Which share of Li replaced by Mn brings LiBr (rock salt) to the desired lattice parameter a

The question was at which share of Li replaced by Mn the lattice parameter a of LiBr (rock salt) comes to 5.509 Å, within 0.001 Å. I answered it by calculations with MACE-MPA-0 in MACE. The calculations can only be carried out at 0, 3.7, 6.25 and 12.5 %, so the answer is limited to these settings.

A first run at 0 % gave a value of 5.527 Å.

With the extreme setting of the first run giving too high a result, every remaining candidate lay on a single side of it. Of these, 3.7 % was tried next, and the calculation returned 5.517 Å.

Drawing a straight line through the last two results, one arrives at about 6.7 %. The closest setting available is 6.25 %, and it gave 5.515 Å.

On a straight line through the two latest runs, the target falls at about 13.9 %. The run at 12.5 %, the closest available, gave 5.509 Å.

With this result the target is met within the tolerance, after four runs.